The volume per atom of PtS (rock salt) is to reach 17.04 Å³ within 0.10 Å³. The share of S replaced by Se needed is found by calculations with SevenNet-l3i5 in SevenNet 0.13.0. Calculations can be run at 0, 25, 50, 75 and 100 % and at no other settings.

At 50 %: 17.61 Å³.

Too high, direction unknown from one run. Second run at 75 % gives 18.13 Å³.

A straight line through the last two runs reaches the target at about 23 %. The nearest available setting, 25 %, gives 17.11 Å³.

The search is complete after three runs, as this result lies within tolerance.

Below are all runs, in the order they were made.

\begin{tabular}{lr}
\hline
share replaced (\%) & volume per atom (Å³) \\
\hline
50 & 17.61 \\
75 & 18.13 \\
25 & 17.11 \\
\hline
\end{tabular}